**Searching crystals that contain phosphorus for a given shear modulus**

The aim is to find, among 9 crystals that contain phosphorus, one with a shear modulus of 60 GPa, within 3 GPa. Candidates are calculated one by one with PBE in Quantum ESPRESSO.

Below is the volume per atom for each candidate, as found in earlier calculations.

```
candidate	structure	volume per atom (Å³)
La2PN	P4/mmm	23.584
Al2GaAs2P	I-4m2	22.647
Al4Ga2SbAs4P	C222	24.132
V2MnCoP2	R3m	12.839
K4Ag2AsP	Amm2	29.918
SrGa2P2	P6_3/mmc	22.892
AlGa2P2N	Imm2	17.157
Al2SbP	P-4m2	25.142
B4P3N	P-43m	10.213
```

Earlier results for crystals that contain phosphorus suggest that a larger volume per atom usually comes with a lower shear modulus. The search uses this. First: Al4Ga2SbAs4P. Result: 39 GPa. Too low. Next comes Al2GaAs2P, with a smaller volume per atom of 22.647 Å³. Result: 43 GPa. The last two results, joined by a straight line, reach the target at a volume per atom of about 16.336 Å³. Of those left, AlGa2P2N (17.157 Å³) is closest. It gives 59 GPa. This is the crystal that was looked for, so the search ends.